There are 11 crystals that contain indium to choose from. We look for one with a Young's modulus of 99.7 GPa, within 6.0 GPa, calculating one candidate at a time with PET-OMAD-S in UPET.

Previous calculations supply the mean nearest-neighbour distance for all candidates. They are listed below.

| candidate | structure | mean nearest-neighbour distance (Å) |
|---|---|---|
| Ta3InC | Pm-3m | 2.3239 |
| TiInCu2 | Heusler | 2.6688 |
| LiIn2AgSe4 | I-4 | 2.5571 |
| AlIn3As4 | P-43m | 2.5380 |
| AlGa2InP4 | I-42m | 2.3842 |
| ScAlIn2N4 | R-3m | 2.1995 |
| AlIn3Sb4 | P3m1 | 2.7595 |
| Li3In2 | R-3m | 2.8231 |
| GaInB6P4N4 | Cm | 1.6861 |
| ZnIn2SnN4 | Pm | 2.0699 |
| Al2In3As5 | Imm2 | 2.5206 |

Among crystals that contain indium, a larger mean nearest-neighbour distance has in earlier results mostly gone together with a lower Young's modulus. The search draws on this tendency.

The search starts with Ta3InC. The result is 157.5 GPa. The value lies above the target. A larger mean nearest-neighbour distance is called for, and LiIn2AgSe4, at 2.5571 Å, gives 38.3 GPa. A linear estimate gives a mean nearest-neighbour distance of about 2.4370 Å for the target. Of the candidates left, AlGa2InP4 lies closest, at 2.3842 Å. It gives 98.3 GPa. This meets the target of 99.7 GPa within the tolerance. The crystal sought has been found after three runs.